**Protocol: selecting one of the crystals of space group P3m1 by its effective hole mass**

I want to find, among 10 crystals of space group P3m1, one with an effective hole mass of 0.49 mₑ, within 0.04 mₑ. I compute the candidates one after another with PBEsol in VASP.

The table below lists the band gap of each candidate, taken from earlier calculations.

```
candidate        band gap (eV)
Sc3GaIn4N8               0.847
ScCuS2                   0.764
AlIn5AsP5                0.457
ZnBe3Se2S2               2.952
HgPb2Te2Se               0.548
Sn5PbC6                  0.351
Ba2Sr3Ta2Nb2O15          3.055
LaLuY2O6                 3.981
MgCd3TeSe3               0.600
SrGaGeH                  0.382
```

Among crystals of space group P3m1, a larger band gap has mostly gone with a larger effective hole mass in earlier results. I let this guide my choice.

My first calculation is for LaLuY2O6. It gives 1.15 mₑ. Since the result exceeds the target, I choose ZnBe3Se2S2, with a smaller band gap of 2.952 eV. It yields 0.50 mₑ. This crystal is the one I was looking for, so the search ends here.